**Finding a crystal with a chosen volume per atom among crystals that contain gallium**

We search 16 crystals that contain gallium for a volume per atom of 26.3 Å³, within 0.7 Å³. Each candidate needs its own calculation. These use PBEsol in the unnamed code.

For all candidates, the mean atomic mass is known in advance. It is listed below.

| candidate | structure | mean atomic mass (u) |
|---|---|---|
| Ga2In4Sb5N | P3m1 | 101.8 |
| Al3GaIn2As3P3 | Cm | 58.2 |
| GaInCu2O4 | P-3m1 | 47.0 |
| Al3Ga2Sb5 | I-4m2 | 82.9 |
| AlGaIn4As4P2 | P1 | 76.5 |
| Ga6Sb3As2P | Cm | 80.4 |
| GaAlN2 | P-6m2 | 31.2 |
| Al2GaCu3S6 | C2/m | 42.2 |
| AlGa3Bi2As2 | Cmm2 | 100.5 |
| AlGaO3 | Cm | 28.9 |
| GaIn3Te4 | I422 | 115.6 |
| Al3GaS4 | I-42m | 34.9 |
| AlGaFe3 | R-3m | 52.8 |
| Ga2In3As5 | R3m | 85.9 |
| Al2GaAsP2 | Imm2 | 43.4 |
| AlGaIn2P4 | P-4m2 | 56.3 |

Among crystals that contain gallium, a higher mean atomic mass mostly goes with a larger volume per atom. This is known from earlier results. It guides the choice of candidates.

The first calculation is for GaIn3Te4. It gives 29.4 Å³. The last result is too high. We therefore try Ga2In4Sb5N, whose mean atomic mass of 101.8 u is lower. This gives 29.2 Å³. Too high. We move to a lower mean atomic mass and choose Ga2In3As5 (85.9 u). The result is 26.0 Å³. The value agrees with 26.3 Å³ within the tolerance. So this crystal is the one we wanted.